The goal was to find, among 13 films with (100) faces, a crystal with an ionisation energy of 8.175 eV, give or take 0.080 eV. Candidates were calculated one by one with LDA in CP2K. The structures used here had first been relaxed with r2SCAN.

Below are the candidates together with their band gap, as found in earlier calculations.

| candidate | crystal structure | film | band gap (eV) |
|---|---|---|---|
| GaAlAs2(100) | Pmn2_1 | 6.1 Å | 0.378 |
| CsCrCl3(100) | C2/m | 12.4 Å | 0.181 |
| La2SbTe3(100) | P4/nmm | 8.8 Å | 0.197 |
| In5As4P(100) | I-4m2 | 6.4 Å | 0.442 |
| LaCuSO(100) | P4/nmm | 5.9 Å | 0.891 |
| In3As2P(100) | Imm2 | 6.4 Å | 0.500 |
| Si5C(100) | I-4m2 | 7.1 Å, H-capped | 0.262 |
| SiSn(100) | Imm2 | 6.3 Å, H-capped | 1.416 |
| Ga3In2SbAs4(100) | I-4m2 | 8.4 Å | 0.482 |
| TiGeO4(100) | P-42_1m | 6.8 Å | 2.168 |
| In3SbAs2(100) | I-4m2 | 6.6 Å | 0.243 |
| Zn2CdSeS2(100) | I-4m2 | 4.0 Å | 2.202 |
| GaTlTe2(100) | I4/mcm | 4.2 Å | 0.774 |

This rule held for films with (100) faces in earlier results: those with a larger band gap mostly had a higher ionisation energy. It shaped the order of the search. CsCrCl3(100) was calculated first. Its ionisation energy came to 3.311 eV. Since the value was below the target, TiGeO4(100) was tried next, with a larger band gap of 2.168 eV. The result was 8.206 eV. That was close enough to 8.175 eV, so this crystal was the one the search had been looking for. It took two runs.